Selecting a crystal from crystals that contain copper by its mean nearest-neighbour distance

Among 9 crystals that contain copper, a crystal with a mean nearest-neighbour distance of 2.31 Å is sought, with a tolerance of 0.03 Å. Each candidate is calculated in turn, using PET-MAD-S 1.6 in UPET. The table below gives the known mean atomic mass for every candidate.

\begin{tabular}{lrr}
\hline
candidate & structure & mean atomic mass (u) \\
\hline
RbKCu6S4 & Cm & 53 \\
CuAg2AsS4 & I-4 & 60 \\
InCu2Au & P4/mmm & 110 \\
AlGaCu2O4 & P-3m1 & 36 \\
InCu7 & Fm-3m & 70 \\
CuGePS & R3m & 50 \\
LuYCuOs & F-43m & 129 \\
CoCuSeO & R3m & 54 \\
ScIn2Cu3O6 & C2/m & 47 \\
\hline
\end{tabular}

Earlier results for crystals that contain copper point to a relation between mean atomic mass and mean nearest-neighbour distance. A higher mean atomic mass mostly comes with a larger mean nearest-neighbour distance. The search is guided by this relation. The first calculation is for InCu7. It yields a mean nearest-neighbour distance of 2.62 Å. The result is above the target. The next candidate, ScIn2Cu3O6, has a lower mean atomic mass of 47 u and gives 1.91 Å. A straight line through the last two results puts the target at a mean atomic mass of about 60 u. Of the crystals left, CuAg2AsS4 comes nearest (60 u) and gives 2.32 Å. This value is within the tolerance. The search thus ends after three runs with this crystal.